This search targets a mean nearest-neighbour distance of 3.09 Å, within 0.02 Å, for BaNaP (P-62m). The variable is the share of P replaced by Bi, and PBEsol calculations in the unnamed plane-wave code supply each value. Runs are available at 0, 33.3, 66.7 and 100 % and at no other settings.

Starting at 33.3 %, we find 3.16 Å. The first value is too high, but the way down is not yet clear. A run at 100 % gives 3.39 Å. A linear estimate places the target at about 13 %. Taking the nearest available setting, 0 %, we obtain 3.09 Å. The search ends at 0 %, where 3.09 Å meets the target after three runs.